We have 11 crystals that contain gallium and want the one with a minimum direct gap of 0.430 eV, allowing 0.060 eV. The minimum direct gap is calculated with WC in FLEUR for one candidate at a time. The structures used here come from an earlier relaxation with r2SCAN.

The following table gives the known mean atomic mass for each candidate.

\begin{tabular}{lrr}
\hline
candidate & structure & mean atomic mass (u) \\
\hline
GaIn3N4 & R-3m & 58.8 \\
ScGa2In3N6 & C2/m & 51.1 \\
ScZnGaO4 & R3m & 34.9 \\
Ga2In2Te3Se & Fmm2 & 103.9 \\
YGa2InN4 & I-4 & 49.9 \\
Sc4GaN5 & R-3m & 32.0 \\
GaAuSnS4 & I-4 & 73.4 \\
GaAgSeS & I2\_12\_12\_1 & 72.2 \\
GaInO3 & R-3 & 46.5 \\
ScGaN2 & Pmmn & 35.7 \\
Zn2GaIn3O8 & R-3m & 48.1 \\
\hline
\end{tabular}

To choose the next candidate, we use a trend seen in earlier results for crystals that contain gallium: those with a higher mean atomic mass mostly have a smaller minimum direct gap. The first candidate is ScGa2In3N6, and its minimum direct gap comes out as 1.467 eV. The value is too high, so we choose GaAgSeS, which has a higher mean atomic mass of 72.2 u. The calculation gives 0.636 eV. Fitting a straight line through the last two results, the target lies near a mean atomic mass of 77.4 u. So we try GaAuSnS4, with a mean atomic mass of 73.4 u, and obtain 0.833 eV. With GaAuSnS4, the result moved the wrong way. The rule of thumb does not always hold, so other things besides the mean atomic mass matter. The search continues. Since we are above the target, we move to a higher mean atomic mass and try Ga2In2Te3Se, with a mean atomic mass of 103.9 u. This gives 0.425 eV. That meets the target of 0.430 eV within the tolerance, so this is the crystal we wanted.